This entry records a search for the pressure at which HfNiSi2Ge2 (F222) has a lattice parameter c of 9.164 Å, to within 0.005 Å. All runs use PBE in VASP. No settings other than 0, 1.5, 3 and 4.5 GPa could be computed in this series.

At 0 GPa, the result was 9.193 Å. The present result is too high, and because pressure usually shortens the lattice parameters, the appropriate side of the range is clear. The next run, at 1.5 GPa, returned 9.161 Å. This result falls within the accepted tolerance around the target of 9.164 Å. No further setting was tested.